The task is to determine at which share of F replaced by Cl the mean nearest-neighbour distance of NaF (rock salt) comes to 2.71 Å within 0.02 Å. Each run is a PBEsol calculation in VASP. The setting cannot be varied freely here, because results can be obtained at 0, 25, 50, 75 and 100 % and at no other values.

At 25 %, the starting point, the result is 2.49 Å.

The result falls short of the target. To learn which way to go, we add a run at 75 %, which yields 2.72 Å.

The result lies within the tolerance, and the search for 2.71 Å is complete after two runs.